## Determination of the biaxial strain in the (001) plane that sets the in-plane stress of GaAs (zinc blende)

This section determines the biaxial strain in the (001) plane for which GaAs (zinc blende) has an in-plane stress of -1.21 GPa, with a tolerance of 0.20 GPa. The calculations were done with CP2K at the PBE level. Only the settings -1.5, -0.75, +0.75 and +1.5 % can be run.

A first calculation at +0.75 % yields 0.71 GPa. More stretching needs more tensile stress, and the value so far is too high. The next run accordingly uses -0.75 % and yields -0.82 GPa.

The change was in the right direction but too small. A run further on, at -1.5 %, yields -1.69 GPa. Settings -1.5 % and -0.75 % are adjacent among those available, and the target of -1.21 GPa lies between their results. Neither result is within the tolerance. The closest is that of -0.75 %, at -0.82 GPa. Linear interpolation between the two results reaches -1.21 GPa at about -1.09 %.